We search 9 films with (010) faces for a surface energy of 1.269 J/m², within 0.030 J/m². Each candidate is calculated in turn with rigid-ion Morse in LAMMPS.

For each candidate, the mean nearest-neighbour distance is known from earlier work. The table collects these results.

| candidate | crystal structure | film | mean nearest-neighbour distance (Å) |
|---|---|---|---|
| CaSc2ZrO6(010) | P2_1/c | 5.1 Å | 2.06 |
| Ca3MnO4(010) | C2/m | 5.0 Å | 2.27 |
| GeSnO4(010) | Cmmm | 13.3 Å | 1.90 |
| Li2ZnGeO4(010) | C2/m | 4.4 Å | 1.86 |
| Sc2TiSiO7(010) | Cm | 4.3 Å | 1.76 |
| TiGeO4(010) | Cmmm | 6.5 Å | 1.83 |
| GeO2(010) | Pbcn | 10.8 Å | 1.80 |
| Mg2SnO4(010) | Pbam | 4.9 Å | 1.92 |
| MgZn3O4(010) | Cm | 6.6 Å | 1.93 |

For films with (010) faces, a larger mean nearest-neighbour distance mostly goes with a lower surface energy. The search uses this trend to pick candidates. The first candidate is Sc2TiSiO7(010). Its surface energy comes out at 1.594 J/m². Too high. The next candidate should have a larger mean nearest-neighbour distance. MgZn3O4(010), at 1.93 Å, gives 1.270 J/m². The crystal matches the target within the tolerance. The search ends.